For Zr2HfTiO8 (I-42m), the strain along [100] under uniaxial stress is varied until the uniaxial stress comes to -11.084 GPa within 1.000 GPa. Runs use VASP with r2SCAN. Only the settings -3, -1.5, +1.5 and +3 % are available for runs.

Run 1 at -1.5 %: -5.302 GPa.

With the value too high, the search moves toward -3 % because more stretching needs more tensile stress. That run gives -10.637 GPa.

With this result inside the tolerance, the search for -11.084 GPa is complete.